Ga3InO6 (Cm): reaching a target minimum direct gap by varying the biaxial strain in the (001) plane

Using VASP 6.6.1 with PBE, we search for the biaxial strain in the (001) plane at which the minimum direct gap of Ga3InO6 (Cm) equals 1.60 eV to within 0.01 eV. Calculations can be run only at the settings 0, +0.5, +1 and +1.5 %.

We begin at +1 %, which gives 1.53 eV.

This is too low, and a single run does not tell us which way to go, so we make a second run at 0 %. It gives 1.67 eV.

A linear estimate from the last two runs points to about +0.50 %. The nearest setting we can use is +0.5 %, and it gives 1.60 eV.

With this, the target of 1.60 eV is met within the tolerance, and we stop.